# Searching crystals of three elements for a target band gap

The aim is to find, among 12 crystals of three elements, a crystal with a band gap of 1.0 eV, accepted within 0.1 eV. Each candidate is calculated separately with LDA, using Elk 10.4.9. Before these calculations, the structures had been relaxed with a different method, PBEsol.

Each candidate's mean atomic mass is already known. The table below lists these values.

```
candidate	mean atomic mass (u)
GaMo2C (P6_3/mmc)	68
Zn2SeS (R-3m)	60
CaHF (half-Heusler)	20
Mg2SeS (R-3m)	40
LiZnP (half-Heusler)	34
V4P2O (P-6m2)	40
ZnPbS2 (Cm)	84
AlAgO2 (P6_3/mmc)	42
YInN2 (Pm)	58
Ta2GeSn (P3m1)	138
Zn2SeS (P-4m2)	60
ZrSiC2 (P6_3mc)	36
```

For crystals of three elements, earlier results indicate that the band gap is mostly smaller where the mean atomic mass is higher. The search uses this to decide which candidate to try.

Starting with Zn2SeS (P-4m2), the calculated band gap is 1.4 eV.

To bring the value down, the next candidate should have a higher mean atomic mass. The choice is ZnPbS2, at 84 u, which gives 1.0 eV.

With this result inside the tolerance, the crystal is identified, and the workflow stops after two runs.